Finding the pressure that gives Na3ScAs2 (Cmmm) the wanted lattice parameter c

For Na3ScAs2 (Cmmm), we search for the pressure that gives a lattice parameter c of 3.4020 Å within 0.0100 Å, calculating each setting with PBEsol in the unnamed plane-wave code. Keep in mind that calculations are available only at 0, 2, 4 and 8 GPa, so the answer has to be one of these settings.

Starting at 0 GPa, we find 3.6372 Å. So far the result is too high. Recall that pressure usually shortens the lattice parameters. Following that, we try 2 GPa next and obtain 3.5613 Å.

Drawing a straight line through the last two results, we expect the target at about 6.2 GPa. The nearest setting we can use is 8 GPa, and it gives 3.4077 Å. That is within the tolerance, which ends the search after three runs.